To locate the share of S replaced by As at which Cu2WS4 (sheet) attains a gap between filled and empty levels of 0.02 eV within 0.04 eV, we performed PBEsol calculations in VASP 6.6.1 at several settings. Runs are available at 0, 6.25, 12.5 and 25 % and at no other setting.

At 0 %, the starting point of the search, the result is 1.62 eV. With the first run placed at the outermost setting and its result above the target, every remaining candidate lies on one side. The next step is 12.5 %, and it gives 0.09 eV. The last step went in the right direction but not far enough, so we continue further to 25 %, which gives 0.00 eV. The result therefore agrees with the target of 0.02 eV within the tolerance, and no further runs are needed. An interpolation between the calculated points indicates that the value would equal 0.02 eV at roughly 22.22 %.